**Which of the crystals that contain cadmium has the wanted effective hole mass**

The question was which of 10 crystals that contain cadmium reaches an effective hole mass of 0.37 mₑ within 0.01 mₑ, and we answered it by calculating one candidate at a time with r2SCAN in GPAW. We took structures that had already been relaxed with PBEsol. The table below lists the band gap of each candidate, as known from earlier calculations.

\begin{tabular}{lrr}
\hline
candidate & structure & band gap (eV) \\
\hline
Mg3Zn2CdS6 & P3m1 & 2.6 \\
Mg3Zn2CdSe6 & P3m1 & 1.9 \\
MgCd3Te2Se2 & Pm & 1.0 \\
ZnCd3Te2Se2 & Pm & 0.9 \\
CdS & P6\_3mc & 1.6 \\
Cd4SeS3 & Pm & 1.4 \\
Cd3HgTe2Se2 & Pm & 0.4 \\
MgCd2Te3 & P3m1 & 1.7 \\
Zn2CdHgSe4 & P3m1 & 0.7 \\
ZnCdHg2Te4 & I-42m & 0.5 \\
\hline
\end{tabular}

The choice is guided by earlier results for crystals that contain cadmium, in which a larger band gap mostly came with a larger effective hole mass. We started with MgCd3Te2Se2, which gives 0.34 mₑ. As this falls short of the target, we moved to Cd4SeS3, a crystal with a larger band gap (1.4 eV), which gives 0.37 mₑ. That is close enough to the target, 0.37 mₑ, and the search ends with this crystal after two runs.